## Screening films that contain zinc for a target electron affinity

Which of 14 films that contain zinc has an electron affinity of 3.898 eV, within 0.040 eV? Candidates are calculated one at a time with LDA in SIESTA. All calculations use structures relaxed earlier with PBEsol.

The band gap of every candidate is known from earlier calculations and is listed below.

| candidate | crystal structure | film | band gap (eV) |
|---|---|---|---|
| ZnGeN2(100) | Pna2_1 | 8.2 Å | 1.177 |
| Zn4TeSe2S(11-20) | P3m1 | 6.0 Å | 2.380 |
| Ba2ZnO3(001) | C2/c | 6.2 Å | 2.303 |
| ZnGeP2(110) | I-42d | 3.8 Å | 1.278 |
| TiZnO3(0001) | R-3 | 9.2 Å | 3.172 |
| Zn4CdS5(11-20) | R3m | 3.8 Å | 3.030 |
| Mg3Zn2O5(100) | C2/m | 4.3 Å | 0.206 |
| MgZn3O4(010) | Cm | 4.9 Å | 2.055 |
| ZnSiN2(010) | Pna2_1 | 6.2 Å | 2.617 |
| MgZnCd2O4(11-20) | P3m1 | 5.1 Å | 1.168 |
| ZnWO4(001) | P2/c | 9.9 Å | 2.809 |
| ZnCdSeS(11-20) | P3m1 | 4.0 Å | 2.804 |
| Mg2Zn3CdO6(10-10) | P31m | 5.0 Å | 1.931 |
| ZnHgS2(11-20) | P3m1 | 5.9 Å | 2.096 |

Within films that contain zinc, candidates with a larger band gap have mostly shown a smaller electron affinity in earlier results, which directs the selection.

First, Zn4TeSe2S(11-20) is calculated. Its electron affinity is 3.556 eV.

This is too low, so the next candidate has a smaller band gap: MgZn3O4(010), with 2.055 eV. It gives 4.041 eV.

A straight line through the last two results puts the target at a band gap of about 2.151 eV. Of the remaining candidates, ZnHgS2(11-20) comes nearest (2.096 eV) and gives 3.870 eV.

The search stops here, since this crystal matches 3.898 eV.